Target: minimum direct gap = 0.608 eV ± 0.100 eV. Candidates: 11 crystals of space group C2/m. Method: PBEsol in GPAW, one candidate per run. Structures: relaxed with PBE prior to these calculations. The following table gives the known mean atomic mass of all candidates.

| candidate | mean atomic mass (u) |
|---|---|
| Sr2SnPbO6 | 59.71 |
| Li5TaO5 | 26.88 |
| Al2Ga2SiO8 | 26.88 |
| Sr2NbInN4 | 54.87 |
| HfTiZn2O6 | 45.31 |
| Ga2In2SiO8 | 40.40 |
| Na2CO3 | 17.66 |
| Na3In2Cl5 | 47.59 |
| ScTaPb2S6 | 83.27 |
| Ba2TaBiO6 | 76.06 |
| SiGe4SnN8 | 39.24 |

Earlier results for crystals of space group C2/m show that those with a higher mean atomic mass mostly have a smaller minimum direct gap. This guides the choice of the next candidate.

1. The first candidate is Na3In2Cl5, with a minimum direct gap of 2.905 eV.
2. Too high. Next: ScTaPb2S6, with a higher mean atomic mass (83.27 u). Result: 0.654 eV.

This is the crystal sought. The search is complete after two runs.